To find the share of Se replaced by S that gives ZnSe (zinc blende) a density of 4.4 g/cm³ (within 0.1 g/cm³), I ran VASP 6.6.1 with PBE at several settings. Keep in mind that the settings are limited to 0, 33.3, 66.7 and 100 %.

I started at 33.3 %. That gave 4.8 g/cm³. The value was too high. With one point I didn't know the direction, so I tried 100 %. That gave 4.0 g/cm³. From the last two runs, a linear estimate gives roughly 67 %. So I ran 66.7 %, the nearest setting. That gave 4.4 g/cm³. This lies within the tolerance of the target. The search took three runs.